### Finding the strain along [110] under uniaxial stress that gives CdTe (zinc blende) a chosen mean nearest-neighbour distance

Which strain along [110] under uniaxial stress yields a mean nearest-neighbour distance of 2.8203 Å (within 0.0007 Å) for CdTe (zinc blende)? We answer with MS2 calculations in VASP 6.6.1. Only -1.6, -0.8, 0, +0.8 and +1.6 % are available as settings for the runs.

The search begins at 0 %, which gives 2.8216 Å.

The current result is too high. We use the fact that stretching a crystal usually moves its atoms apart and choose -1.6 % as the next setting. This run gives 2.8147 Å.

The runs at -1.6 % and 0 % bracket the target. We try -0.8 % in between and obtain 2.8183 Å.

We find no setting that satisfies the tolerance. The target 2.8203 Å falls between the results of the adjacent settings -0.8 % and 0 %. The nearer one is 0 %, at 2.8216 Å, and a straight line through both results crosses the target at about -0.32 %.

The table lists every run described above, in the order in which we make them.

| strain (%) | mean nearest-neighbour distance (Å) |
|---|---|
| 0 | 2.8216 |
| -1.6 | 2.8147 |
| -0.8 | 2.8183 |